## Biaxial strain in the (0001) plane as a handle on the band gap of ZrHf2Se6 (P-3m1)

The goal is to find the biaxial strain in the (0001) plane at which the band gap for ZrHf2Se6 (P-3m1) comes to 1.49 eV, within 0.01 eV. I ran PBE0 calculations in VASP 6.6.1 at several settings. Structural relaxation was done separately, with PBE+D3(BJ), before any of these values were calculated. For reference, the setup only allows runs at -1.2, 0, +1.2 and +2.4 %.

I started at +2.4 % and got 1.56 eV. Since the first run used an extreme setting and its value was too high, the search can only move one way from there. The next run, with 0 %, gave 1.46 eV. From the last two runs, a linear estimate gives about +0.7 %. The next run is at +1.2 %, the closest setting available, and it gives 1.51 eV. That's where the search stops, with no setting inside the tolerance. The target, 1.49 eV, lies between what 0 % and +1.2 % give, and those two are neighbours. +1.2 % is the closer of the pair at 1.51 eV, and linear interpolation puts the crossing near +0.7 %.